To find a crystal with a formation energy of -0.7227 eV/atom within 0.1000 eV/atom among 12 crystals that contain calcium, candidates are calculated one after another with PBE in VASP.

The table below lists the mean nearest-neighbour distance of every candidate, taken from earlier calculations.

| candidate | mean nearest-neighbour distance (Å) |
|---|---|
| CaLiLaHf3O9 (P3m1) | 2.0775 |
| Ca2Mg4Bi3P (Cm) | 2.8579 |
| CaMoGeO6 (P312) | 1.9774 |
| Ba2CaTi3O9 (P4/mmm) | 2.1386 |
| CaEuMn4P4 (P2/m) | 2.3985 |
| BaCaHf2O6 (I-42m) | 2.2022 |
| CaSnSe2 (R-3m) | 3.0087 |
| CaAlCdSi2 (P3m1) | 2.6859 |
| SrCaTi2O6 (I-42m) | 2.0834 |
| CaMg4Hf (P-6m2) | 3.0137 |
| CaMgTi4O8 (Amm2) | 2.0536 |
| CaMnTe2 (C2/m) | 2.9958 |

Within crystals that contain calcium, those with a larger mean nearest-neighbour distance have mostly shown a higher formation energy in earlier results, and the selection follows this rule.

The search opens with CaMgTi4O8, at -2.8848 eV/atom.

A value that is too low calls for a larger mean nearest-neighbour distance, so CaAlCdSi2, whose mean nearest-neighbour distance is 2.6859 Å, is calculated next, giving -0.1200 eV/atom.

Since the result exceeds the target, the next choice is BaCaHf2O6, whose mean nearest-neighbour distance of 2.2022 Å is smaller. It yields -3.3503 eV/atom.

With the result below the target, the search moves to a larger mean nearest-neighbour distance and takes CaEuMn4P4 (2.3985 Å), which gives -0.7494 eV/atom.

The search therefore ends here, with this crystal as the one sought.